For H2C3S2 (P2_1/c) we search for the pressure that gives a density of 2.08 g/cm³ within 0.02 g/cm³. Each run is an rVV10 calculation in the unnamed code. Only 0, 2, 4, 6 and 8 GPa are available as settings for a run.

A first calculation at 0 GPa yields 1.78 g/cm³.

The value so far is too low. Since pressure raises the density, the next setting to try is 2 GPa, which gives 1.97 g/cm³.

From the last two runs, a straight line predicts the target at roughly 3.2 GPa. The nearest setting on offer is 4 GPa. It yields 2.09 g/cm³.

This is within the tolerance, and the search is complete after three runs.

The table below collects every run mentioned so far, kept in the order it was carried out.

| pressure (GPa) | density (g/cm³) |
|---|---|
| 0 | 1.78 |
| 2 | 1.97 |
| 4 | 2.09 |